Crystals that contain copper screened for a target formation energy

This search covers 11 crystals that contain copper. The goal is a formation energy of -2.44 eV/atom, within 0.09 eV/atom. Candidates are calculated one at a time with r2SCAN in the unnamed plane-wave code. Earlier calculations give the mean nearest-neighbour distance of every candidate. These values are listed below.

| candidate | mean nearest-neighbour distance (Å) |
|---|---|
| TiZnCu2Se2S2 (Ama2) | 2.32 |
| ZrCuN2 (P3m1) | 2.02 |
| BaSrCuO3 (Pmmm) | 2.17 |
| GaInCu2O4 (C2/m) | 1.90 |
| In2CuAsSe2 (I-4m2) | 2.53 |
| Cu2PtRh (I4/mmm) | 2.61 |
| InCuTe2 (I-42d) | 2.65 |
| CdCuO2 (P3m1) | 2.01 |
| Sr4MnCuO6 (C2/m) | 2.11 |
| Zr4Ti4CuAg3 (I4mm) | 2.82 |
| Al2Cu (antifluorite) | 2.48 |

We know something about crystals that contain copper from earlier results. Their mean nearest-neighbour distance and formation energy mostly rise together. So a candidate with a larger mean nearest-neighbour distance likely has a higher formation energy. First comes BaSrCuO3. The calculated formation energy is -2.21 eV/atom. We are above the target. Next is Sr4MnCuO6, with a smaller mean nearest-neighbour distance of 2.11 Å. Its result is -2.49 eV/atom. The result is close enough to the target. This crystal is the answer.